**Identification of a crystal with a specified density among crystals of space group Imma that contain oxygen**

MACE-MPA-0 calculations in MACE 0.3.16 are used to identify, among 14 crystals of space group Imma that contain oxygen, a crystal whose density equals 7.89 g/cm³ within 0.10 g/cm³. One candidate is calculated at a time. The table below lists the previously known mean atomic mass of each candidate.

\begin{tabular}{lr}
\hline
candidate & mean atomic mass (u) \\
\hline
LaAlO3 & 42.8 \\
SrHfO3 & 62.8 \\
SnSO & 55.6 \\
SrTiO3 & 36.7 \\
InGaZnO4 & 44.8 \\
La2ZrHfO7 & 60.0 \\
SrSnO3 & 50.9 \\
SrZrO3 & 45.4 \\
Y2TaBiO7 & 61.8 \\
MgCoGeO4 & 31.4 \\
BaPbO3 & 78.5 \\
CaRuO3 & 37.8 \\
MgAl2O4 & 20.3 \\
CuAgO4 & 39.2 \\
\hline
\end{tabular}

In previous results for crystals of space group Imma that contain oxygen, the mean atomic mass and the density tend to rise together, so a higher mean atomic mass is taken to indicate a higher density when candidates are selected.

1. Calculation of the first candidate, SrHfO3, gives 7.48 g/cm³.
2. The value falls short of the target, so a candidate with a higher mean atomic mass is chosen. For BaPbO3 (78.5 u), 7.94 g/cm³ is obtained.

BaPbO3 gives 7.94 g/cm³ and thus meets the target, so no further candidates are calculated after two runs.